At which strain along [0001] under uniaxial stress does the volume per atom of AuPt (WC type) reach 16.597 Å³, within 0.007 Å³? r2SCAN calculations in GPAW 26.7.0 are used to find out. Runs are available only at -1, -0.5, 0, +0.5 and +1 %.

Run 1 at −0.5 %: 16.564 Å³. Because stretching a crystal usually gives it more volume, a value that is too low calls for a move toward +0.5 %. That run gives 16.630 Å³. A straight line through the last two runs reaches the target at about 0.00 %. The nearest available setting, 0 %, gives 16.597 Å³. This meets the target of 16.597 Å³ within the allowed deviation. No further runs are needed.

The table below lists all runs described above in the order in which they were made.

```
strain (%)  volume per atom (Å³)
−0.5                      16.564
0.5                       16.630
0                         16.597
```